# Finding the pressure that gives ScInO3 (P6_3/mmc) a target lattice parameter c

This search aims to find the pressure at which ScInO3 (P6_3/mmc) attains a lattice parameter c of 12.3393 Å, to within 0.0100 Å, using PET-OMat-S calculations in UPET. Runs were possible at 0, 1.5, 3, 4.5 and 6 GPa and at no other settings, which limits the question to these points.

We begin at 0 GPa, which yields 12.4572 Å. The value so far was too high. Because pressure usually shortens the lattice parameters, the next run used 1.5 GPa, which gave 12.3975 Å. Drawing a straight line through the last two results places the target near 3.0 GPa. The run at 3 GPa, the nearest possible setting, gives 12.3391 Å. That is close enough to the target of 12.3393 Å, and the search is complete after three runs.